Problem: which of 12 crystals of space group Cmmm has a formation energy of -1.84 eV/atom, within 0.10 eV/atom? The formation energy is calculated with PBE in VASP, one candidate at a time. For each candidate, earlier calculations provide the mean nearest-neighbour distance:

| candidate | mean nearest-neighbour distance (Å) |
|---|---|
| Sc3GaN4 | 2.21 |
| TiTa2NbO8 | 2.03 |
| Ru3O8 | 1.90 |
| Ti4ZnCd | 2.82 |
| SiGeSn2O8 | 1.88 |
| HfV2MoS8 | 2.36 |
| HfSnS4 | 2.52 |
| AlFe2B2 | 2.01 |
| RuPbSe4 | 2.55 |
| CaMgF4 | 2.06 |
| NbInO4 | 2.02 |
| CaGe2 | 2.73 |

To choose the next candidate, use the trend seen earlier for crystals of space group Cmmm: those with a larger mean nearest-neighbour distance mostly have a higher formation energy.

Candidate one, HfSnS4, has a formation energy of -0.83 eV/atom.

Above the target: a smaller mean nearest-neighbour distance is needed, and Sc3GaN4, at 2.21 Å, gives -1.39 eV/atom.

A straight line through the last two results puts the target at a mean nearest-neighbour distance of about 1.96 Å. Of the crystals left, AlFe2B2 comes nearest (2.01 Å) and gives -0.40 eV/atom.

The result for AlFe2B2 moved away from the target, against the rule of thumb, so mean nearest-neighbour distance is not all that counts. The search continues. To bring the value down, SiGeSn2O8 is taken next, since its mean nearest-neighbour distance is smaller (1.88 Å). The result is -1.79 eV/atom.

This is the crystal that was looked for, so the search ends here.